The target was a minimum direct gap of 2.858 eV, with a tolerance of 0.200 eV, and the candidates were 10 crystals of space group I4_1/amd that contain oxygen. Each run used WC in SIESTA 5.4.2 and covered a single candidate. The table below lists the volume per atom of each candidate, taken from earlier calculations.

```
candidate,volume per atom (Å³)
HfSiO4,10.713
TiO2,11.342
SiO2,8.715
BaAg2O2,18.148
ZrO2,14.298
BaCu2O2,16.090
SiGeO4,9.453
LiGaO2,8.901
BaAu2O2,18.649
SnSiO4,10.915
```

The choice was guided by earlier results for crystals of space group I4_1/amd that contain oxygen: among them, a larger volume per atom mostly came with a smaller minimum direct gap.

The search started with HfSiO4. Its minimum direct gap was 5.656 eV. Being too high, the result led to the choice of BaCu2O2, a crystal with a larger volume per atom of 16.090 Å³, which yielded 1.438 eV. According to a straight line through the two latest points, the target corresponded to a volume per atom near 14.280 Å³. We chose ZrO2, whose volume per atom of 14.298 Å³ came closest, and obtained 4.030 eV. After three runs, the search was stopped. The results gathered and the guiding rule placed the volume per atom of the wanted crystal between 14.298 Å³ and 16.090 Å³, but no remaining candidate had a value there. Of the crystals computed, ZrO2 came closest, with 4.030 eV.